# Searching crystals that contain molybdenum for a set formation energy

We searched 12 crystals that contain molybdenum for a formation energy of -1.221 eV/atom within 0.040 eV/atom, running LDA in SIESTA on one candidate at a time.

Earlier calculations had given the mean nearest-neighbour distance for every candidate, as listed below.

```
candidate    structure  mean nearest-neighbour distance (Å)
TiMoSe3S          P3m1                               2.4901
WMo3Te8           Pmm2                               2.7158
TaMo3Te3Se5         Pm                               2.5868
WMoSi2Ge2         Amm2                               2.6143
CoRu2Mo          P-6m2                               2.5485
VWMo2SO7            Cm                               2.0122
WMoP2Cl2         P-6m2                               2.4753
HfMoSi            P3m1                               2.5137
WMoSi2Ge2         Aem2                               2.6129
TaCo6Mo          P-6m2                               2.4352
Mo3SnTe7Se        P3m1                               2.7897
NbMo3Se4S4          Pm                               2.4407
```

We relied on a trend seen earlier for crystals that contain molybdenum, where those with a larger mean nearest-neighbour distance mostly also had a higher formation energy.

The formation energy of CoRu2Mo, the first candidate, was 0.131 eV/atom. The value exceeded the target, so we moved to a smaller mean nearest-neighbour distance and took VWMo2SO7 (2.0122 Å), which gave -2.197 eV/atom. The result was below the target, so TaCo6Mo came next, at a larger mean nearest-neighbour distance of 2.4352 Å. It gave -0.270 eV/atom. The search closed after three runs without a result. Judged by the values obtained and the rule guiding the search, the mean nearest-neighbour distance sought lay between 2.0122 Å and 2.4352 Å. None of the candidates not yet computed fell within those limits. The closest value was -0.270 eV/atom, for TaCo6Mo.